### LaTa2AlSe8 (C2): finding the biaxial strain in the (001) plane that gives the wanted band gap

This page records a search for the biaxial strain in the (001) plane that brings the band gap of LaTa2AlSe8 (C2) to 0.35 eV (tolerance 0.01 eV), using PBE in VASP. Runs are possible at 0, +1.5, +3 and +4.5 % and at no other settings.

I began with +4.5 % and got 0.48 eV. The next run uses +1.5 % and gives 0.35 eV. I chose it because the first run, made at the extreme setting, gave a result that was too high, so only settings on one side were left. This lies within the tolerance, which ends the search after two runs.